# Finding the biaxial strain in the (100) plane that gives ZrPdS4 (P2/m) a chosen density

Wanted is the biaxial strain in the (100) plane at which the density of ZrPdS4 (P2/m) comes to 4.27 g/cm³, give or take 0.01 g/cm³. The answer comes from calculations with r2SCAN+rVV10 in the unnamed plane-wave code. Results can be obtained at -1.2, 0, +1.2 and +2.4 % only.

At 0 %, the first calculation gives 4.39 g/cm³.

So far the value is too high. It is known that stretching a crystal usually lowers its density. This points to +2.4 % as the next setting. The result is 4.28 g/cm³. The result is close enough to the target. No further runs are needed.